The question is at which pressure the band gap of Si7Ge (Pmm2) reaches 0.386 eV, within 0.004 eV. Calculations with PBEsol in VASP 6.6.1 answer it. The only settings that can be computed are 0, 1, 2, 3 and 4 GPa.

A first calculation at 0 GPa yields 0.406 eV. With the starting setting at the edge of what is available and its result above the target, the search can only proceed in one direction. It moves to 1 GPa, where the calculation returns 0.386 eV. The result lies within the tolerance. The search took two runs in total.